# A target mean nearest-neighbour distance among crystals that contain niobium

We want a crystal with a mean nearest-neighbour distance of 2.536 Å, to within 0.020 Å, from a list of 9 crystals that contain niobium. The calculations, with SevenNet-0 in SevenNet, go one candidate at a time. To guide the choice, the table below gives the mean atomic mass of each candidate, which is known in advance.

<table>
<tr><th>candidate</th><th>structure</th><th>mean atomic mass (u)</th></tr>
<tr><td>Zr2HfNbO8</td><td>Cm</td><td>48</td></tr>
<tr><td>Nb3V3Ga2</td><td>R32</td><td>71</td></tr>
<tr><td>TaNbS5</td><td>I4mm</td><td>62</td></tr>
<tr><td>La3Y3Nb2O14</td><td>Pm</td><td>50</td></tr>
<tr><td>Hf3Nb3Al2C4</td><td>P3m1</td><td>76</td></tr>
<tr><td>NbNi6Mo</td><td>P-6m2</td><td>68</td></tr>
<tr><td>Nb3Al3C5</td><td>P6_3/mmc</td><td>38</td></tr>
<tr><td>KNbCuN2</td><td>P-4m2</td><td>45</td></tr>
<tr><td>TaNbAsP</td><td>Imm2</td><td>95</td></tr>
</table>

For crystals that contain niobium, earlier results suggest a useful rule: where the mean atomic mass is higher, the mean nearest-neighbour distance is mostly larger too. This helps decide which candidate to try.

The calculation for KNbCuN2, the first candidate, gives 2.241 Å.

This is too low, so the next candidate should have a higher mean atomic mass: Nb3V3Ga2, with 71 u. It gives 2.572 Å.

Joining the last two results with a straight line points to a mean atomic mass near 68 u. The closest remaining candidate is NbNi6Mo, at 68 u, which yields 2.532 Å.

That result lies within the tolerance, which makes this crystal the one being sought. The search ends after three runs.